**Strain along [1-100] under uniaxial stress and the uniaxial stress of Hf2Ta3C5 (R-3m): locating a target value**

Exercise: at which strain along [1-100] under uniaxial stress does the uniaxial stress of Hf2Ta3C5 (R-3m) reach -5.5 GPa, within 0.5 GPa? We answer this with calculations using PBEsol in GPAW. The runs can be done at -1, -0.5, +0.5 and +1 %. No other settings are possible.

We start at +0.5 %. The result is 2.5 GPa. We have a value that is too high. It is known that more stretching needs more tensile stress. This points to -0.5 % as the next setting. That run gives -2.7 GPa. Fit a straight line to the last two points. The target falls at about -1.04 %. So the next run is at -1 %. It gives -5.4 GPa. The target of -5.5 GPa is reached within the tolerance. The search ends after three runs.